### The mean nearest-neighbour distance of Si2SnC3 (I-4m2) as a function of biaxial strain in the (001) plane, and where it meets the target

For Si2SnC3 (I-4m2), we look for the biaxial strain in the (001) plane that brings the mean nearest-neighbour distance to 1.937 Å, allowing a tolerance of 0.002 Å. Each run is a calculation with SCAN in VASP 6.6.1. We should keep in mind that runs can only be made at the following settings: -2.4, -1.2, 0, +1.2 and +2.4 %.

Starting at 0 %, we find 1.947 Å. The value so far is too high. Since stretching a crystal usually moves its atoms apart, the next setting should lie on the side this indicates, and so we take -1.2 %, which gives 1.937 Å. The result is close enough to the target of 1.937 Å, and no further runs are needed.